Setting the strain normal to the plane of ZrHfTa2Si4 (Pmm2) by varying the biaxial strain in the (001) plane

The aim is the biaxial strain in the (001) plane at which ZrHfTa2Si4 (Pmm2) has a strain normal to the plane of −2.28 %, to within 0.30 %. Calculations use PBE in VASP 6.6.1. Only the settings -2, -1, +1 and +2 % are available for calculation, and no values in between can be run.

A first run at −1 % yields 1.52 %.

It is known that a crystal that is stretched in a plane usually gets thinner across it. Because the current value is too high, the next run used +2 % and obtained −2.37 %. That result is within the tolerance, and the search stops after two runs.